**Tuning the lattice parameter a of Fe2Si (P-3m1) by share of Fe replaced by Co**

This search concerned the share of Fe replaced by Co needed for Fe2Si (P-3m1) to reach a lattice parameter a of 3.8993 Å, within 0.0020 Å. The lattice parameter a was calculated with CHGNet 0.3.0, using the chgnet package. Only the settings 0, 50, 75 and 100 % were available for the runs.

The first run, at 0 %, gave 3.9453 Å. Since the first run was at the limit of the range and gave too high a value, every remaining candidate lay on one side of it. The following run used 50 % and returned 3.9309 Å.

The change had been in the right direction but too small, so 75 % was tried next and gave 3.9194 Å. That step moved towards the target without reaching it, and a run further on, at 100 %, gave 3.8992 Å. The search was complete after four runs, with 3.8992 Å at 100 % meeting the target of 3.8993 Å.